Using PBEsol in the unnamed code, we calculate the bulk modulus of 9 crystals that contain germanium one by one until one reaches 202 GPa within 4 GPa.

Earlier calculations give the following volume per atom for the candidates:

```
candidate    structure  volume per atom (Å³)
Ti3NbSi2Ge2       Pmmm                 15.19
Ti3TaSi2Ge2       Pmmm                 15.18
Ge3Sn3N8          Imm2                 11.61
Si3GeSn2N8          Cc                 12.71
Ti3MoGe2         P-3m1                 15.01
Si6GeSn5N16         P1                 13.02
SiGe2Sn3N8          Cm                 11.30
BaGe5           P6/mmm                 22.02
Si2Ge3C           P3m1                 18.20
```

In earlier results for crystals that contain germanium, the bulk modulus is mostly lower where the volume per atom is larger. This is used to pick candidates.

The first candidate is BaGe5, with a bulk modulus of 55 GPa. The result is below the target, so the next candidate has a smaller volume per atom. SiGe2Sn3N8, at 11.30 Å³, gives 204 GPa. This crystal fits the target within tolerance, so the search stops here.